Using VASP with rev-vdW-DF2, we change the strain along [010] under uniaxial stress for CdSnO2 (Pmn2_1) until its density lies within 0.006 g/cm³ of 6.885 g/cm³. Only -0.75, 0, +0.75 and +1.5 % are available as settings for the runs.

At 0 %, the first result is 6.925 g/cm³. So far the result is too high, and stretching a crystal usually lowers its density. The search therefore moves to +0.75 % and obtains 6.887 g/cm³. That meets the target 6.885 g/cm³ within the tolerance. Search complete after two runs.